The aim is to identify, among 12 crystals of three elements, a crystal whose minimum direct gap is 1.34 eV within 0.10 eV. Calculations with PBEsol in VASP are performed on one candidate at a time.

The mean nearest-neighbour distances of the candidates are known from previous calculations and are given below.

```
candidate     structure  mean nearest-neighbour distance (Å)
MgHfO3              R3c                                 2.03
MgZnSe2            R-3m                                 2.67
Y2CdSe4          spinel                                 2.70
BaPbO2             Pma2                                 2.32
Pb2SbI             P3m1                                 3.14
VFeBi      half-Heusler                                 2.54
Ge2SnSe3             Cm                                 2.68
Pb3TeSe2           Immm                                 3.06
La3ReO8            Cmcm                                 2.08
Sc2CF2            P-3m1                                 2.20
Mg2SnO4            Pbam                                 2.03
Ca4Te3Se          P-4m2                                 2.95
```

Among crystals of three elements, previous calculations indicate that a larger mean nearest-neighbour distance generally accompanies a smaller minimum direct gap. The search is directed accordingly.

The initial candidate, Ge2SnSe3, gives a value of 0.22 eV. Because this value is below the target, the next calculation concerns Sc2CF2, whose mean nearest-neighbour distance is smaller, at 2.20 Å. It returns 1.33 eV. This crystal thus satisfies the condition of the search, which ends here.